Finding the biaxial strain in the (0001) plane that gives YHSe (P-6m2) the wanted mean nearest-neighbour distance

Let's find, for YHSe (P-6m2), the biaxial strain in the (0001) plane at which the mean nearest-neighbour distance is 2.5023 Å, allowing 0.0020 Å either way. The calculations are done with revPBE in GPAW 26.7.0. Before guessing, remember that the setting can only be 0, +0.5, +1 and +1.5 %, because those are the runs we are able to do.

At 0 %, the first calculation comes out at 2.4777 Å. Here is the reasoning. The value is too low, and stretching a crystal usually moves its atoms apart. Following that, we pick +0.5 % and get 2.4871 Å. If the change were linear, the target would be at about +1.31 %. Nearest to that is +1.5 %, and the run there gives 2.5061 Å. Now we've bracketed it somewhere between +0.5 % and +1.5 %. The next run is at +1 %, between the two, and gives 2.4966 Å. Between +1 % and +1.5 % the result crosses 2.5023 Å, but those are neighbouring settings and neither lands within the tolerance. We stop here. The best we have is +1.5 %, giving 2.5061 Å, and a linear estimate puts the crossing at about +1.30 %.